# Screening crystals that contain arsenic by minimum direct gap

Which of 12 crystals that contain arsenic has a minimum direct gap of 5.483 eV, within 0.200 eV? We calculate the minimum direct gap for one candidate at a time with HSE06@PBE in GPAW. Structure relaxation was done separately, with PBE, before these runs.

Each candidate's mean atomic mass is already available. The table lists it.

```
candidate,mean atomic mass (u)
K4ZnAsP (R3m),46.8
RbCa4AsO3 (P-6m2),41.0
YAsO4 (I4_1/amd),38.0
NaAsF4 (R-3m),29.0
SrMg2As2 (P-3m1),57.2
Al3In3AsP5 (Pmm2),54.6
Li2NbAsO6 (R-3),27.8
Ga2AsP (C2/m),61.3
Al5As4P (Imm2),46.6
KMgAs (P4/nmm),46.1
Al3Ga2Sb3As2 (Cm),73.6
AsPO5 (Cc),26.6
```

Within crystals that contain arsenic, earlier results show that the minimum direct gap is mostly smaller when the mean atomic mass is higher. Candidates are chosen with this in mind.

For SrMg2As2, the first candidate, the calculation gives 2.185 eV. Since the value is below the target, the next choice is NaAsF4, whose mean atomic mass is lower at 29.0 u. The result is 5.366 eV. This is the crystal the search was looking for.